Picking from crystals of space group Cm a crystal with the right effective electron mass

Among 10 crystals of space group Cm, the aim was to find one whose effective electron mass is 0.65 mₑ, give or take 0.01 mₑ. Each candidate was calculated in turn with vdW-DF-C09, using SIESTA. These calculations start from structures relaxed earlier with PBEsol.

For each candidate, the band gap is known from earlier work, and I've listed it below.

```
candidate,band gap (eV)
Mg4Te3Se,2.183
ScAlInN3,2.082
ZrTi3O8,2.269
Mg2TeSe,2.201
GaInO3,1.376
Mg2GeSe2O2,0.555
Cd6TeSe3S2,0.704
Cd6Te2Se3S,0.571
AlIn3As2P2,0.693
Mg4TeSe3,2.145
```

Within crystals of space group Cm, earlier results point to a larger effective electron mass for those with a larger band gap in most cases, so I used that as a guide.

1. I started with Cd6Te2Se3S, which came out at 0.06 mₑ.
2. Too low, so I moved to a crystal with a larger band gap, namely ZrTi3O8 (2.269 eV), which gave 0.64 mₑ.

This crystal fits the target, so no further candidates needed checking.